Search over strain along [0001] under uniaxial stress for a given density of Si3Ge3N8 (R3)

The aim of this series of runs is to find the strain along [0001] under uniaxial stress at which the density of Si3Ge3N8 (R3) reaches 4.616 g/cm³, within 0.008 g/cm³. Each run is a PBEsol calculation in GPAW 26.7.0. Because runs are possible only at -3, -1.5, 0, +1.5 and +3 %, any setting outside this list lies beyond what the data set can address.

The first run, at +3 %, gives 4.579 g/cm³. The result up to here was too low. Given that stretching a crystal usually lowers its density, the appropriate next setting was +1.5 %, and it gave 4.618 g/cm³. This is within the tolerance of the target, so the search ended here after two runs. By interpolation between the calculated points, the value would be exactly 4.616 g/cm³ at about +1.58 %.